At what pressure does the band gap of AlP (zinc blende) come to 1.84 eV, within 0.01 eV? Calculations with r2SCAN in Quantum ESPRESSO answer this. Before these calculations, the structures were relaxed with PBEsol. The runs are restricted to 0, 1.5, 3 and 4.5 GPa.

The first run, at 1.5 GPa, gives 1.87 eV.

The result exceeds the target, and a single run fixes no direction, so a trial at 0 GPa is made, giving 1.90 eV.

By a straight line through the two latest runs, the target lies at about 3.0 GPa, so 3 GPa is next, giving 1.84 eV.

The result matches the target of 1.84 eV within the tolerance, so the search ends after three runs.